Among 12 films with (110) faces, one with a surface energy of 0.65 J/m², within 0.10 J/m², is sought. Calculations use LDA in the unnamed plane-wave code, for one candidate at a time.

The following table lists the mean nearest-neighbour distance of the candidates. All values come from earlier calculations.

| candidate | crystal structure | film | mean nearest-neighbour distance (Å) |
|---|---|---|---|
| NiSiAs(110) | half-Heusler | 9.9 Å | 2.332 |
| GaSb(110) | zinc blende | 17.1 Å | 2.611 |
| Fe3CoB2(110) | Fmm2 | 7.0 Å | 2.013 |
| ThS(110) | rock salt | 4.0 Å | 2.792 |
| Ti2Ag(110) | I4/mmm | 16.1 Å | 2.742 |
| Ni3Sn2Sb2(110) | C2/m | 11.3 Å | 2.490 |
| Ti2InAg(110) | P4mm | 4.6 Å | 2.602 |
| MnZnS2(110) | P4/mmm | 4.9 Å | 2.399 |
| FeSi(110) | CsCl type | 5.8 Å | 2.324 |
| WB(110) | I4_1/amd | 5.5 Å | 2.047 |
| Co2Ni2Pd(110) | I4mm | 3.5 Å | 2.321 |
| BN(110) | zinc blende | 7.6 Å | 1.499 |

Earlier work on films with (110) faces shows a trend. A larger mean nearest-neighbour distance mostly comes with a lower surface energy. The next candidate is chosen with this in mind.

First comes BN(110). Its result is 3.47 J/m².

This lies above the target. We therefore try Ni3Sn2Sb2(110), whose mean nearest-neighbour distance is larger, at 2.490 Å. Its result is 1.09 J/m².

The last two results suggest, on a straight line, a mean nearest-neighbour distance of about 2.673 Å. So GaSb(110) comes next, with 2.611 Å. It gives 0.65 J/m².

This is the crystal that was sought.